The aim is a minimum direct gap of 2.54 eV for Zn2As2O7 (C2/m), within 0.01 eV, by changing the strain along [010] under uniaxial stress. Each setting was calculated with PBE+D3, using SIESTA 5.4.2. The crystal structures themselves had been relaxed beforehand with a different method, r2SCAN. One thing to be aware of is that the setting cannot be varied freely. Runs are possible at -1, 0, +1 and +2 % and at no other values.

At -1 %, the starting point, the result is 2.59 eV. Starting at an extreme setting has a useful consequence here: the value was too high, so every remaining candidate lies on the same side. The next run used +1 % and returned 2.54 eV. This result is within the tolerance, which ends the search.